Search for the thickness of a hydrogen-capped film with (001) faces that brings the minimum direct gap of SiGe (C2/c) to 0.95 eV, within 0.06 eV, using LDA calculations in SIESTA 5.4.2. Structures were relaxed beforehand with PBEsol. We are restricted to 5.6, 8.3, 11.1 and 13.9 Å. Any other setting cannot be run.

Starting at 8.3 Å gives 1.42 eV.
Since the value is too high and one run cannot show the trend, a run at 5.6 Å follows. It gives 2.16 eV.
Since the last step went away from the target, the next run is at 11.1 Å, on the other side. It gives 1.14 eV.
The change was in the right direction but too small. Continued to 13.9 Å, which gives 0.95 eV.
This is close enough to 0.95 eV, so the search ends here, after four runs.